Which biaxial strain in the (010) plane gives AlIn2As3 (Cc) the wanted minimum direct gap

At what biaxial strain in the (010) plane does the minimum direct gap of AlIn2As3 (Cc) come to 0.289 eV within 0.030 eV? I determined this with PBEsol calculations in VASP 6.6.1. The available runs cover -2, -1, 0 and +1 % and nothing in between.

The first run, at 0 %, gives 0.341 eV. Since the result is too high and one point gives no direction, I add a run at -2 %. It gives 0.372 eV. The value moved the wrong way, so the next run is at +1 %, on the opposite side: 0.212 eV. I found no setting that works. 0 % and +1 % are neighbouring settings, and the target of 0.289 eV lies between their results, but neither result is within the tolerance. The closer one is 0 %, at 0.341 eV. A straight line between the two results reaches the target at about +0.4 %.